## The elastic constant C12 of crystals with the Heusler structure and the search for a target value

Among 12 crystals with the Heusler structure, which one has an elastic constant C12 of 128.1 GPa to within 5.0 GPa? We calculate the elastic constant C12 with SevenNet-l3i5 in SevenNet, taking one candidate at a time. We begin from the mean nearest-neighbour distance of the candidates, taken from earlier calculations and given in the table that follows.

| candidate | mean nearest-neighbour distance (Å) |
|---|---|
| AlNiCu2 | 2.50 |
| MnNi2Si | 2.46 |
| AlFe2Mo | 2.54 |
| CdAg2Ge | 2.94 |
| MgScCu2 | 2.75 |
| Ni2ReSi | 2.52 |
| TiTaFe2 | 2.61 |
| Ni2CuSn | 2.59 |
| Zr2TiGe | 2.95 |
| Ni2AuSn | 2.68 |
| LiPd2Ge | 2.64 |
| Ni2AgSn | 2.68 |

For crystals with the Heusler structure, earlier results indicate that the elastic constant C12 is mostly lower where the mean nearest-neighbour distance is larger. The choice of candidates follows this trend.

The first candidate is MgScCu2. Its elastic constant C12 is 78.7 GPa.

Too low. Following the rule of thumb, we move to a smaller mean nearest-neighbour distance and calculate TiTaFe2 (2.61 Å), which gives 175.1 GPa.

Since the value is too high, we choose Ni2AgSn, which has a larger mean nearest-neighbour distance of 2.68 Å. The calculation yields 129.1 GPa.

This time the target is met. Ni2AgSn gives 129.1 GPa, found after three runs.